## Searching crystals of four elements for a wanted elastic constant C12

The target is an elastic constant C12 of 72 GPa, within 5 GPa, among 8 crystals of four elements. Each candidate's elastic constant C12 is calculated in turn with SevenNet-0 in SevenNet. Previous calculations provide the volume per atom for all candidates, as follows:

```json
[
  {"candidate": "Ca2MgAsN (P4/mmm)", "volume per atom (Å³)": 19.56},
  {"candidate": "La2HfPbO6 (R-3)", "volume per atom (Å³)": 16.50},
  {"candidate": "ZnAlFe2Co4 (P4/mmm)", "volume per atom (Å³)": 11.74},
  {"candidate": "K6IBrO2 (P4/mmm)", "volume per atom (Å³)": 30.20},
  {"candidate": "Sr3ZrRuO7 (I4mm)", "volume per atom (Å³)": 14.64},
  {"candidate": "BaIn2AuGe (I4mm)", "volume per atom (Å³)": 27.04},
  {"candidate": "TiNiWMo (F-43m)", "volume per atom (Å³)": 14.63},
  {"candidate": "TiCo2RuSi4 (R-3m)", "volume per atom (Å³)": 12.52}
]
```

In earlier results for crystals of four elements, the elastic constant C12 was mostly lower where the volume per atom was larger. I took this as the guide for the search.

I started with BaIn2AuGe. Its elastic constant C12 comes out as 32 GPa.

Too low. I moved to a smaller volume per atom with Ca2MgAsN (19.56 Å³), which gives 37 GPa.

The result is below the target, so I took La2HfPbO6, with a smaller volume per atom of 16.50 Å³. It gives 100 GPa.

After three runs, I have stopped the search with nothing found. The results and the search rule put the volume per atom of the wanted crystal between 16.50 Å³ and 19.56 Å³, with 72 GPa as the aim, but no candidate left untried lies in that interval. The closest was La2HfPbO6, with 100 GPa.